Calculations with PBEsol in the unnamed code are used to determine the share of W replaced by Mo at which the lattice parameter c of WO3 (P6/mmm) equals 3.7999 Å, within a tolerance of 0.0005 Å. Runs are available at 0, 33.3, 66.7 and 100 % and at no other settings.

The run at 33.3 % serves as a starting point and gives 3.7961 Å. Too low so far. To find out which way the value moves, we try 100 % and obtain 3.7888 Å. The last step went in the wrong direction, so the next run is made on the other side, at 0 %. It gives 3.7996 Å. Since this is within the tolerance, the search is complete.